### Which pressure brings Ba3Ti2PbO9 (Amm2) to the wanted lattice parameter c

You wanted to know at which pressure Ba3Ti2PbO9 (Amm2) has a lattice parameter c of 5.7693 Å, to within 0.0100 Å. I ran PBE in VASP at several settings to find out. Only 0, 4, 8 and 16 GPa are available as settings for these runs.

At 0 GPa, the first result was 5.8555 Å. With the current value too high, and given that pressure usually shortens the lattice parameters, the sensible next step was 8 GPa. It produced 5.7221 Å. From a linear estimate through the last two runs, the target should be at about 5.2 GPa. At 4 GPa, the nearest available setting, the result was 5.7670 Å. This lands close enough to the target of 5.7693 Å, and the search ended after three runs.